## Matching a required band gap within a set of crystals that contain aluminium

Calculations with SCAN in VASP are used to find which of 9 crystals that contain aluminium has a band gap of 1.864 eV, within 0.100 eV. They are made for one candidate at a time. A word on the structures: they were relaxed with PBE before the calculations reported here.

The mean atomic mass is already known for all candidates. It is listed in the following table.

\begin{tabular}{lrr}
\hline
candidate & structure & mean atomic mass (u) \\
\hline
Mg14AlSb & P-6m2 & 30.56 \\
Al3Ga3PN5 & P3m1 & 32.59 \\
NaAlO2 & Pna2\_1 & 20.49 \\
AlIn3As4 & Cm & 83.89 \\
AlIn2Sb2P & C2/m & 88.52 \\
MgAlGaO4 & R3m & 26.43 \\
Al3AsP2 & P3m1 & 36.30 \\
Al3Ga3Sb2As4 & Cm & 69.44 \\
AlIn6Sb7 & Cm & 112.02 \\
\hline
\end{tabular}

For crystals that contain aluminium, previous results indicate that the mean atomic mass and the band gap tend to move in opposite directions, those with a higher mean atomic mass mostly having a smaller band gap. We use this to pick candidates.

Starting with AlIn6Sb7, we find a band gap of 0.000 eV. To bring the value up, we move to a lower mean atomic mass and take Al3Ga3Sb2As4, at 69.44 u. The calculation gives 0.661 eV. Since the value is too low, the next candidate is Al3AsP2, with a lower mean atomic mass of 36.30 u. Its result is 1.871 eV. This crystal is therefore the one we were looking for.